The task here is to find the biaxial strain in the (001) plane at which the maximum atomic spin moment of Mn2Al3Co (P4/mmm) comes to 2.459 μB, within 0.002 μB. We answer it by calculation with r2SCAN-L in VASP 6.6.1. The structures used here are not relaxed with the present method but had been relaxed earlier with PBEsol. Only a discrete set of settings can be examined here, namely -3, -1.5, 0, +1.5 and +3 %.

A first calculation at 0 % yields 2.450 μB.

The result falls short of the target. One run cannot show the direction, so we try -1.5 % as well and obtain 2.455 μB.

By a linear estimate from the two latest runs the target lies at about -2.7 %, so the next run is made at -3 %, the nearest setting available. It gives 2.459 μB.

This lies within the tolerance of the target, so the search ends after three runs.